A crystal with a target Debye temperature among crystals of three elements

To find which of 8 crystals of three elements comes within 10.00 K of a Debye temperature of 356.35 K, I ran r2SCAN+D3(BJ)-ATM in the unnamed code for one candidate at a time. For each candidate, the volume per atom is known from previous calculations:

| candidate | structure | volume per atom (Å³) |
|---|---|---|
| Mg2SeS | P-4m2 | 24.12 |
| Al3Sb2As | P3m1 | 26.89 |
| Mg2SnO4 | spinel | 11.17 |
| In4SbP3 | P-43m | 27.63 |
| ScAlO3 | R3c | 9.69 |
| ZrHfO4 | Pmmn | 11.13 |
| Hf3TiN4 | Cmmm | 11.07 |
| SnSiO4 | F-43m | 22.15 |

The choice of candidates rests on earlier results for crystals of three elements: those with a larger volume per atom mostly have a lower Debye temperature.

The first candidate is In4SbP3, with a Debye temperature of 268.68 K. The result is below the target, so I took Mg2SeS, with a smaller volume per atom of 24.12 Å³. It gives 305.16 K. That is too low, so the next candidate has a smaller volume per atom: SnSiO4, at 22.15 Å³. It gives 363.06 K. This is the crystal in question. The search is finished after three runs.